At which pressure does the lattice parameter a of Bi2SbS3 (P-3m1) reach 4.3589 Å, within 0.0006 Å? Runs with LDA in GPAW answer this. The choice is limited to 0, 0.5, 1, 1.5 and 2 GPa, since calculations are possible at these settings and at no others.

The search begins at 0 GPa, with a result of 4.3696 Å. It is known that pressure usually shortens the lattice parameters. Because the current value is too high, the next run used 1 GPa and obtained 4.3639 Å. By a straight line through the last two runs, the target lies at about 1.88 GPa. Taking the nearest setting, 2 GPa, the result is 4.3586 Å. This is within the tolerance. The search is complete after three runs.

Each run mentioned above appears in the table below, listed in the order it was made.

| pressure (GPa) | a (Å) |
|---|---|
| 0 | 4.3696 |
| 1 | 4.3639 |
| 2 | 4.3586 |